**Search for the pressure that gives K2LuAgCl6 (Fm-3m) a target volume per atom**

The question is at which pressure the volume per atom of K2LuAgCl6 (Fm-3m) reaches 28.5 Å³, within 0.2 Å³. Calculations with r2SCAN in the unnamed plane-wave code answer it. Runs are possible only at the following settings: 0, 1, 2 and 4 GPa.

The first run is made at 0 GPa. It gives 28.9 Å³. The last result was too high. It follows from physics that pressure lowers the volume per atom. The search accordingly proceeds to 1 GPa. The run gives 28.0 Å³. The search ends without a match. The target, 28.5 Å³, falls between the results for 0 GPa and 1 GPa. These two settings are adjacent. Neither lies within the tolerance. The best result is 28.9 Å³, obtained with 0 GPa. Interpolating linearly gives about 0.4 GPa.